Target: a volume per atom of 22.5 Å³ within 0.6 Å³, among 11 crystals of space group P3m1. Each candidate was calculated individually with LDA using GPAW 26.7.0.

For all candidates, the mean atomic mass is already known and is given in the following table.

| candidate | mean atomic mass (u) |
|---|---|
| Si2Ge5C | 53.9 |
| Si3Ge4Sn | 61.7 |
| Ge2SnC3 | 50.0 |
| NbSi7C8 | 24.1 |
| SiPbAs2 | 96.3 |
| GaAlP2 | 39.7 |
| MgCd2Te3 | 105.3 |
| GePb3C2 | 119.7 |
| Ga3AlN4 | 36.5 |
| Cu8SeS7 | 50.7 |
| Cd4TeSeS2 | 90.0 |

The choice of candidates relied on earlier results for crystals of space group P3m1, in which the volume per atom is mostly larger where the mean atomic mass is higher.

Starting with Si2Ge5C, the volume per atom comes out as 18.9 Å³.

Since the value falls short of the target, Cd4TeSeS2 was taken next because of its higher mean atomic mass of 90.0 u. The result is 26.6 Å³.

From a straight line through the previous two results, the target corresponds to a mean atomic mass of about 70.8 u. Si3Ge4Sn, at 61.7 u, is nearest among those left. Its result is 22.5 Å³.

With this result within the tolerance, the search is complete. It required three runs.